CaZn2O3 (P3m1): vary pressure until the band gap is 1.232 eV (tolerance 0.005 eV). Calculated with LDA using CP2K. Runs are available only at 0, 3, 6 and 12 GPa.

Initial setting 0 GPa, result 1.179 eV. Result of the first run is below the target. That run already sat at the limit of the range, so the search can only move one way. 3 GPa gives 1.208 eV. From a linear fit to the last two runs, target near 5.5 GPa. Closest setting 6 GPa gives 1.233 eV. That meets the tolerance. No further runs needed.